The aim is to find the biaxial strain in the (100) plane that brings the in-plane stress of AlInCu2O4 (Imm2) to 1.647 GPa within 0.300 GPa, using PBE calculations performed in VASP 6.6.1. The available runs are restricted to the settings -1, -0.5, +0.5 and +1 %.

The initial run is made at −0.5 % and gives −1.704 GPa. As the current value is too low and more stretching needs more tensile stress, the search moves to +0.5 %. The result there is 1.652 GPa.

The result agrees with the target of 1.647 GPa within the tolerance, so no further run is needed. An interpolation between the runs gives about +0.499 % for exactly 1.647 GPa.